### Which strain along [11-20] under uniaxial stress gives BaSrTe2 (R-3m) the wanted density

r2SCAN calculations in the unnamed code are used to find the strain along [11-20] under uniaxial stress that gives BaSrTe2 (R-3m) a density of 4.915 g/cm³. A result within 0.005 g/cm³ counts as a match. The choice of setting is limited to -1.5, 0, +1.5 and +3 %.

At 0 %, the first result is 4.887 g/cm³.
The last result was too low. The choice of the next setting follows from the fact that stretching a crystal usually lowers its density. That setting is -1.5 %. It yields 4.918 g/cm³.
This is within the tolerance of the target. The search ends.